## Finding the biaxial strain in the (001) plane that gives Cr3Rh (Pm-3n) a target density

For Cr3Rh (Pm-3n), we search for the biaxial strain in the (001) plane that gives a density of 8.78 g/cm³ within 0.01 g/cm³, using r2SCAN-L in VASP 6.6.1. For this question, the data set offers runs at -1, -0.5, 0, +0.5 and +1 % and nowhere else.

At +1 %, the first calculation yields 8.74 g/cm³.
So far the result is too low. Because stretching a crystal usually lowers its density, the next run uses 0 % and obtains 8.84 g/cm³.
From a linear estimate through the last two points, the target lies near +0.60 %. We take +0.5 %, the nearest setting, and get 8.79 g/cm³.
This value falls within the tolerance of the target, so the search ends here after three runs.

Here, in chronological order, are all the runs covered above.

```
strain (%)  density (g/cm³)
1                      8.74
0                      8.84
0.5                    8.79
```